## Selecting one of the crystals that contain sodium by its effective electron mass

The target is an effective electron mass of 0.465 mₑ with a tolerance of 0.020 mₑ, among 12 crystals that contain sodium. Calculations use PBEsol in GPAW 26.7.0, one candidate at a time.

Earlier calculations give the minimum direct gap of each candidate:

```
candidate	minimum direct gap (eV)
NaAg3I4 (P-43m)	1.686
Na3InF6 (Fm-3m)	4.853
CsNaGeH6 (F-43m)	1.053
NaAg2IBr2 (P3m1)	1.233
NaHf2BiO6 (P4/mmm)	2.511
NaTiSnBiO6 (R3)	2.493
Na2MgSe2 (Ibam)	2.086
Na2InH4ClO4 (P4/nmm)	3.408
NaSn2BiO6 (P4/mmm)	2.802
NaLuC4 (Cm)	2.875
NaMgF3 (Pnma)	6.887
NaH (rock salt)	4.527
```

Among crystals that contain sodium, a larger minimum direct gap has mostly gone with a larger effective electron mass in earlier results, and the search uses this.

The search starts with NaSn2BiO6, which yields 0.374 mₑ. The result lies below the target. A crystal with a larger minimum direct gap comes next, Na2InH4ClO4 (3.408 eV), and gives 0.458 mₑ. That matches the target of 0.465 mₑ, and the search among the crystals stops here.